# Finding the share of La replaced by Y that gives LaIO (P4/nmm) a chosen birefringence

Below, the share of La replaced by Y is varied for LaIO (P4/nmm) until its birefringence lies within 0.01 of -0.15. The calculations were done in VASP with PBE+D3(BJ). Keep in mind that runs exist for 0, 25, 75 and 100 % only.

A first calculation at 0 % yields -0.12.

With the first run at the edge of the range and its value too high, there is just one direction left. We continue with 25 % and obtain -0.14.

This is within the tolerance, so the search stops here.